We're searching for the pressure that gives SiCO4 (C222_1) a band gap of 6.54 eV, plus or minus 0.03 eV, by running PBE in VASP at several settings. Runs exist for 0, 5, 10 and 15 GPa. Those are the only settings we can pick from.

So first we try 0 GPa. That gives 6.26 eV. So the opening run was at the edge of the range, and it gave too low a value. There is no room to go further out, which means every remaining candidate is on one side. We take 5 GPa next and get 6.54 eV. At 5 GPa, with 6.54 eV, we're within the tolerance, and we can stop after two runs.